The aim is to find, among 10 crystals that contain germanium, one with a band gap of 2.4 eV, within 0.1 eV. Candidates are calculated one after the other with PBE in Quantum ESPRESSO 7.5. Structural relaxation was done in advance, with PBEsol.

Candidates, with their mean atomic mass as already known:

| candidate | structure | mean atomic mass (u) |
|---|---|---|
| HfW2GeO8 | P4/mmm | 62.2 |
| Si3Ge3N8 | R-3m | 29.6 |
| Ge2SiN4 | Imma | 32.8 |
| ZnGeN2 | P3m1 | 41.5 |
| GeSn3O8 | P3 | 46.4 |
| Pt4SiGe | P-6m2 | 146.8 |
| ZrHfPt2Ge2 | P-4m2 | 134.2 |
| Si7Ge | P-43m | 33.7 |
| ZnGeN2 | Pna2_1 | 41.5 |
| GeBi2Te2Se2 | Imm2 | 129.1 |

The choice of the next candidate follows a trend from earlier results for crystals that contain germanium: where the mean atomic mass is higher, the band gap is mostly smaller.

1. For ZnGeN2 (P3m1), the first candidate, the band gap is 0.0 eV.
2. Too low. A crystal with a lower mean atomic mass is chosen, Si3Ge3N8 (29.6 u), and gives 2.7 eV.
3. Linear estimate from the last two results: a mean atomic mass of about 30.9 u. The closest remaining candidate is Ge2SiN4, at 32.8 u. Result: 2.4 eV.

With this result inside the tolerance, the crystal is identified and the search is complete after three runs.